Finding the pressure at which AgW (Cmmm) reaches a target density

The question is at which pressure the density of AgW (Cmmm) reaches 14.568 g/cm³, within 0.020 g/cm³. This can be answered with calculations using EAM in LAMMPS. Of all the settings one might want, only 0, 2.5, 5 and 7.5 GPa can actually be computed.

A first run at 0 GPa comes out at 14.230 g/cm³. Here it helps to recall that pressure raises the density. The value is currently too low, so the next run uses 5 GPa and gives 14.566 g/cm³. That is within tolerance of the target, so the search stops here.